Which of 9 crystals that contain vanadium reaches a formation energy of -1.119 eV/atom, within 0.040 eV/atom? We answer by computing candidates in turn with rVV10 in VASP. Previous calculations provide the mean nearest-neighbour distance for all candidates. The table below collects them.

```
candidate  structure  mean nearest-neighbour distance (Å)
VTe2       CdI2 type                                2.746
HfVS4          P-3m1                                2.485
NbVMo2S8       P-6m2                                2.440
Ti3VSe2S6       P3m1                                2.465
Ti2VSe2S4       P3m1                                2.454
VSnAs2Cl2       P2/m                                2.488
VMoBr6         P-31m                                2.578
VMoCl6         P-31m                                2.409
VCrTe4         P-3m1                                2.737
```

In earlier results for crystals that contain vanadium, a larger mean nearest-neighbour distance usually accompanies a higher formation energy. Candidates are chosen with this in mind. We start with VCrTe4, which gives -0.178 eV/atom. The result is too high. We therefore pick a crystal with a smaller mean nearest-neighbour distance: Ti2VSe2S4, at 2.454 Å. It gives -1.146 eV/atom. With this result inside the tolerance, the search identifies this crystal and stops.